**Finding the biaxial strain in the (110) plane that gives FePt (P4/mmm) the wanted volume per atom**

The goal is a volume per atom of 13.206 Å³ for FePt (P4/mmm), with a tolerance of 0.020 Å³, and the setting we vary is the biaxial strain in the (110) plane. Each run is an MEAM calculation in LAMMPS 22 Jul 2025. The set of possible runs is limited to -4.5, -3, -1.5 and 0 %.

We start at 0 % and get 13.337 Å³. The current value is too high. It is known that stretching a crystal usually gives it more volume. Following that, the next setting is -1.5 %, with a result of 13.203 Å³. This is close enough to the target of 13.206 Å³, and we can stop.